# Minimum direct gap among crystals of three elements

Task: among 13 crystals of three elements, find one with a minimum direct gap of 2.712 eV, within 0.200 eV. Each candidate is calculated in turn with LDA in VASP. All structures had been relaxed with PBE first. That is a different method from the one used here.

Known values of the mean atomic mass for all candidates:

```
candidate  structure  mean atomic mass (u)
ScIn5N6         Pmm2                 58.59
Al2SiO5         Pnma                 20.26
AlPO4         P3_121                 20.33
WSnO5           I4mm                 54.65
Ge2N2O        Cmc2_1                 37.85
CaMg2Bi2       P-3m1                101.33
SrCaO2          R-3m                 39.92
LuY3O6            R3                 53.77
Ba2HfS4       I4/mmm                 83.06
LaNbO4        I4_1/a                 49.30
Zr3HfSe8       P-42m                 90.33
Ge3Sn2Te5       C2/m                109.33
ScBiO3           R3c                 60.39
```

For crystals of three elements, those with a higher mean atomic mass mostly have a smaller minimum direct gap. This guides the choice.

1. The first candidate is Zr3HfSe8. Its minimum direct gap comes out as 0.371 eV.
2. That is too low. So a crystal with a lower mean atomic mass is next: WSnO5, with 54.65 u. It gives 1.959 eV.
3. Linear estimate for the mean atomic mass: about 37.73 u. Nearest remaining candidate: Ge2N2O, with 37.85 u. Result: 2.661 eV.

This is the crystal we were looking for.